To find the pressure that gives GaN (zinc blende) a lattice parameter a of 4.4982 Å within 0.0030 Å, I ran SevenNet-0 calculations in SevenNet 0.13.0. Settings other than 0, 2, 4, 6 and 8 GPa cannot be run.

The first setting is 0 GPa. The result is 4.5458 Å.

The value so far is too high. Since pressure usually shortens the lattice parameters, the next run was 2 GPa, which gave 4.5295 Å.

The linear estimate from the last two runs is about 5.8 GPa. The closest setting available is 6 GPa, giving 4.4990 Å.

This lies within the tolerance of the target, which ends the search.

Here are the runs, in the order in which they were made:

| pressure (GPa) | a (Å) |
|---|---|
| 0 | 4.5458 |
| 2 | 4.5295 |
| 6 | 4.4990 |